Using CHGNet 0.3.0 in the chgnet package, we will search for the pressure at which the volume per atom of CuPd (CsCl type) comes to 12.3 Å³, allowing a deviation of 0.1 Å³. In this tutorial, the only settings we can run are 0, 5, 10 and 20 GPa.

Our first try is at 5 GPa, and it gives 13.3 Å³. So far the value is too high. Since pressure lowers the volume per atom, the next setting should lie on the side this points to, so we try 10 GPa. It gives 12.9 Å³.

From the last two runs, a linear estimate puts the target at roughly 17.5 GPa. We take 20 GPa, the nearest available setting, and obtain 12.4 Å³. That is within the tolerance of the target, so the search is finished.